## Controlling the mean nearest-neighbour distance of Si2Ge3Sn (Imm2) by biaxial strain in the (001) plane

Calculations with GFN1-xTB in tblite serve to find the biaxial strain in the (001) plane that brings the mean nearest-neighbour distance of Si2Ge3Sn (Imm2) to 2.452 Å, to within 0.002 Å. Calculations are available only at -2.4, -1.2, 0, +1.2 and +2.4 %, so the answer must be chosen from these settings.

A first calculation at -1.2 % yields 2.460 Å.

It is known that stretching a crystal usually moves its atoms apart. The present value is too high, so the search moves to -2.4 % and obtains 2.452 Å.

The search thus ends at -2.4 %, with 2.452 Å after two runs.